**Screening carbon-doped crystals that contain phosphorus for a given change in volume per atom**

Question: which of 9 carbon-doped crystals that contain phosphorus has a change in volume per atom of −3.26 %, within 0.10 %? The change in volume per atom is calculated with PBEsol in Quantum ESPRESSO 7.5, one candidate at a time. From earlier calculations, the candidates have the following values of distance to the site's neighbours.

```
candidate,crystal structure,defect,mean distance to neighbours (Å)
Ti2Pb2P3F3,Pmmm,"C-doped, cell of 30 atoms",1.9738
In3As2P,P3m1,"C-doped, cell of 24 atoms",2.2268
Al4As3P,Pmm2,"C-doped, −2.4% biaxial strain in the (001) plane, cell of 32 atoms",1.9858
In5As3P2,R3m,"C-doped, cell of 30 atoms",2.2244
Al2PN,R-3m,"C-doped, cell of 28 atoms",2.1114
Al2AsP,P3m1,"C-doped, cell of 48 atoms",2.0243
Al2InPN2,P3m1,"C-doped, cell of 24 atoms",1.9085
AlBPN,R3m,"C-doped, cell of 28 atoms",1.5836
GaInAsP,Pmm2,"C-doped, cell of 32 atoms",2.1104
```

For carbon-doped crystals that contain phosphorus, earlier results indicate that the change in volume per atom is mostly smaller where the distance to the site's neighbours is larger. The search uses this to decide which candidate to try.

1. Run 1 is C-doped Al4As3P. Its change in volume per atom comes out as −2.12 %.
2. Too high, so the search moves to a larger distance to the site's neighbours. C-doped Al2PN has 2.1114 Å and gives −0.05 %.
3. C-doped Al2PN goes against the rule of thumb. Its result is further from the target. The distance to the site's neighbours alone does not decide. The search continues. As the result exceeds the target, the next candidate has a larger distance to the site's neighbours. C-doped In3As2P (2.2268 Å) yields −3.97 %.
4. A straight line through the last two points meets the target near a distance to the site's neighbours of 2.2059 Å. Among those left, C-doped In5As3P2 is nearest with 2.2244 Å. Its result is −3.32 %.

This is the one that was looked for, with the target of −3.26 % met.